For SiGe3 (P-4m2), we looked for the biaxial strain in the (100) plane at which the mean nearest-neighbour distance was 2.42 Å, give or take 0.01 Å. We ran PBEsol in the unnamed code at one setting after another. We could only run calculations at -3, -2, -1 and 0 %, so we limited the search to these settings.

As a starting point we chose -2 %. The result was 2.39 Å.

We were too low at this stage. Since stretching a crystal usually moves its atoms apart, we moved to 0 %, on the side that should correct this. That run gave 2.42 Å. That result fell within the tolerance of the target, and we ended the search after two runs.